**Finding the pressure that gives Li2MnO3 (C2/m) a chosen mean nearest-neighbour distance**

Using LDA in VASP, we look for the pressure that brings the mean nearest-neighbour distance of Li2MnO3 (C2/m) to 1.8862 Å, within 0.0010 Å. We treat the settings as a discrete list: 0, 3, 6, 9 and 12 GPa. A run at any value outside this list is not possible.

We start with 0 GPa and obtain 1.9145 Å. The value so far is too high. Since pressure usually brings the atoms closer together, we move to 6 GPa, which gives 1.8994 Å.

A linear estimate from the last two runs points to about 11.2 GPa. We run at 12 GPa, the closest setting we have, and get 1.8863 Å. That value lies close enough to the target, 1.8862 Å, and we stop after three runs.